**Matching a wanted elastic constant C33 within crystals of space group P-4m2: a computational search**

Among 8 crystals of space group P-4m2, we look for an elastic constant C33 of 105 GPa, allowing 2 GPa. Candidates are calculated one after another with Stillinger-Weber in LAMMPS 22 Jul 2025. The table below lists the mean nearest-neighbour distance for every candidate, taken from earlier calculations.

| candidate | mean nearest-neighbour distance (Å) |
|---|---|
| Zn6Te4SeS | 2.537 |
| Cd4TeS3 | 2.571 |
| Zn6SeS5 | 2.356 |
| ZnCdSe2 | 2.509 |
| Cd2TeSe | 2.682 |
| ZnCd2HgTe4 | 2.746 |
| HgCdTe2 | 2.800 |
| Zn3HgSe4 | 2.482 |

Earlier results for crystals of space group P-4m2 show that those with a larger mean nearest-neighbour distance mostly have a lower elastic constant C33, which guides our choice among them.

The first candidate is Cd2TeSe, with an elastic constant C33 of 74 GPa. Since the value falls short, we try Zn3HgSe4, whose mean nearest-neighbour distance is smaller at 2.482 Å. It gives 85 GPa. The result is below the target. Next is Zn6SeS5, with a smaller mean nearest-neighbour distance of 2.356 Å, giving 111 GPa. No crystal matching the target of 105 GPa was found. Following the search rule, the results point to a mean nearest-neighbour distance between 2.356 Å and 2.482 Å, yet no untried candidate lies in that interval. The closest result was for Zn6SeS5, at 111 GPa.